The goal is a minimum direct gap of 1.55 eV for VPb2Se2ClO8 (P2_1), within 0.03 eV, by adjusting the pressure. The runs below were done with r2SCAN in GPAW 26.7.0. The set of settings is fixed at 0, 2, 4 and 6 GPa, and runs outside that set are not possible.

At 0 GPa the result is 1.63 eV. The first run used a setting at one end of the range, and its value came out too high. That leaves only the settings on one side, so the next run uses 4 GPa. It gives 1.36 eV. A straight line through the last two runs reaches the target at about 1.2 GPa. The nearest available setting is 2 GPa, which gives 1.49 eV. The search ends without a match. Settings 0 GPa and 2 GPa are neighbours, and their results bracket 1.55 eV, yet both fall outside the tolerance. Of the two, 2 GPa comes closest at 1.49 eV. Interpolating linearly between them puts the target at roughly 1.1 GPa.